# Finding a crystal with a given bulk modulus among crystals that contain phosphorus

We look for a crystal with a bulk modulus of 84.1 GPa, allowing 2.0 GPa. There are 11 candidates, all crystals that contain phosphorus. The calculations use PET-OMat-S+D3(BJ) in UPET 0.3.1, one candidate at a time. Each candidate has a known volume per atom from earlier calculations. See the table.

| candidate | structure | volume per atom (Å³) |
|---|---|---|
| AlGa2In2AsP4 | Cm | 22.636 |
| Al2PN | R3m | 14.784 |
| MgSiP2 | I-42d | 20.398 |
| Al4GaP5 | R3m | 20.242 |
| Ga4Sb2AsP | P-4m2 | 25.050 |
| ZnCdAsPS6 | P1 | 21.220 |
| Al4As3P | R3m | 22.109 |
| AlGaIn3AsP4 | Cm | 23.729 |
| Zn4P2IBr | P3m1 | 24.326 |
| Al3As2P | P6_3mc | 21.895 |
| GaInP2 | P3m1 | 22.852 |

Earlier results for crystals that contain phosphorus show that a larger volume per atom mostly goes with a lower bulk modulus. We use this to choose.

Zn4P2IBr is calculated first. Its bulk modulus is 33.7 GPa.

This is too low, so we need a smaller volume per atom. Al4GaP5 has 20.242 Å³. Its result is 86.7 GPa.

A straight line through the last two results puts the target at a volume per atom of about 20.442 Å³. Of those left, MgSiP2 comes nearest, with 20.398 Å³. It gives 76.5 GPa.

Step back over the results. The rule and the values so far bound the volume per atom from 20.242 Å³ to 20.398 Å³. No untried candidate fits inside these bounds. Best value reached: 86.7 GPa, for Al4GaP5. Runs made in total: three runs.